### Finding the strain along [001] under uniaxial stress that gives W2MoO9 (Cmmm) a target density

Runs with PBEsol in the unnamed code are to find the strain along [001] under uniaxial stress at which the density of W2MoO9 (Cmmm) is 5.708 g/cm³, within 0.010 g/cm³. The settings are limited to -1.5, 0, +1.5 and +3 %.

First run at 0 %: 5.628 g/cm³. The value is too low. Since stretching a crystal usually lowers its density, the next setting is -1.5 %, which gives 5.702 g/cm³. The target of 5.708 g/cm³ is met within tolerance, so the search stops here.